At which biaxial strain in the (0001) plane does the volume per atom of InAgO2 (R-3m) reach 15.84 Å³, within 0.05 Å³? We answer this with CHGNet 0.3.0 calculations in the chgnet package. We can run the calculations only at 0, +1.5, +3 and +4.5 %.

Our first run uses 0 % and returns 15.49 Å³. The current value is too low. Physics tells us that stretching a crystal usually gives it more volume. On that basis we pick +3 % next and get 16.13 Å³. Fitting a straight line to the last two runs puts the target near +1.6 %. We take +1.5 %, the closest setting, which yields 15.82 Å³. With this result inside the tolerance, the search is complete.